Objective: identify which of 8 films with (010) faces that contain niobium has a density of states near the Fermi level of 1.31 states/eV per atom, within 0.04 states/eV per atom. The density of states near the Fermi level is calculated with r2SCAN in the unnamed plane-wave code, one candidate at a time.

For each candidate, mean nearest-neighbour distance is already available from earlier calculations:

<table>
<tr><th>candidate</th><th>crystal structure</th><th>film</th><th>mean nearest-neighbour distance (Å)</th></tr>
<tr><td>TiNbMo2(010)</td><td>Imm2</td><td>6.7 Å</td><td>2.6390</td></tr>
<tr><td>HfTa2NbC4(010)</td><td>C2/m</td><td>7.9 Å</td><td>2.1512</td></tr>
<tr><td>TaNb(010)</td><td>Cmmm</td><td>18.5 Å</td><td>2.8159</td></tr>
<tr><td>TiNbB2(010)</td><td>Amm2</td><td>4.9 Å</td><td>2.0365</td></tr>
<tr><td>TiNbCN(010)</td><td>C2/m</td><td>7.7 Å</td><td>2.0757</td></tr>
<tr><td>Nb4As3P(010)</td><td>Cm</td><td>6.8 Å</td><td>2.5498</td></tr>
<tr><td>TiTaNb2Ru4(010)</td><td>–</td><td>12 Å, Ti at the surface</td><td>2.6232</td></tr>
<tr><td>ZrTiNbN3(010)</td><td>Imm2</td><td>6.6 Å</td><td>2.1220</td></tr>
</table>

The choice of candidate follows a trend seen in earlier results for films with (010) faces that contain niobium. There, a larger mean nearest-neighbour distance mostly comes with a higher density of states near the Fermi level.

TiNbMo2(010) is calculated first. Its density of states near the Fermi level is 1.24 states/eV per atom.

Since the value falls short of the target, TaNb(010) is chosen next for its larger mean nearest-neighbour distance of 2.8159 Å. Result: 1.29 states/eV per atom.

This crystal is the one sought. The search is complete.